For BaBrF (P4/nmm), the strain along [110] under uniaxial stress giving a minimum direct gap of 4.71 eV within 0.01 eV is located with PBE calculations in FLEUR. All crystal structures were relaxed beforehand with PBEsol. Runs exist for -2.4, -1.2, 0, +1.2 and +2.4 % and for no other setting.

The first run, at 0 %, gives 4.81 eV. This is too high, and one run does not show which way to go, so a second run is made at +1.2 %. It gives 4.83 eV. The result moved away from the target, so the next run is at -1.2 % in the opposite direction. It gives 4.76 eV. From a straight line through the last two results, the target lies at about -2.9 %. We run at -2.4 %, the nearest setting available, and obtain 4.72 eV. This is within tolerance: -2.4 % gives 4.72 eV, found in four runs.